**Memo: thickness of a film with (110) faces needed to reach a target mean nearest-neighbour distance for CuW (P4/mmm)**

Question: at which thickness of a film with (110) faces does the mean nearest-neighbour distance of CuW (P4/mmm) reach 2.568 Å, within 0.005 Å? Calculations with PET-OMAD-S in UPET are used to answer it. Only the following settings can be checked: 3.7, 7.5, 11.2 and 14.9 Å.

Starting at 11.2 Å yields 2.556 Å. Since the value is too low and the direction is not yet known, a second run was made at 7.5 Å. It gives 2.543 Å. Wrong direction. Moving to 14.9 Å, on the other side, gives 2.569 Å. This lies within tolerance of the target of 2.568 Å, and the search ends after three runs.